**Adjusting biaxial strain in the (11-20) plane to reach a target density in CdTe (wurtzite)**

For CdTe (wurtzite), the biaxial strain in the (11-20) plane is varied until the density comes to 5.587 g/cm³ within 0.009 g/cm³, with each run calculated by r2SCAN in the unnamed plane-wave code. At present, the calculations can be carried out at 0, +1, +2 and +3 % only.

The first run, at +2 %, gives 5.532 g/cm³. The value so far is too low. Because stretching a crystal usually lowers its density, the next run uses 0 %, which gives 5.648 g/cm³.

A straight line through the last two runs reaches the target at about +1.1 %. The nearest available setting is +1 %, which gives 5.591 g/cm³. The search is complete after three runs, since the value meets the tolerance.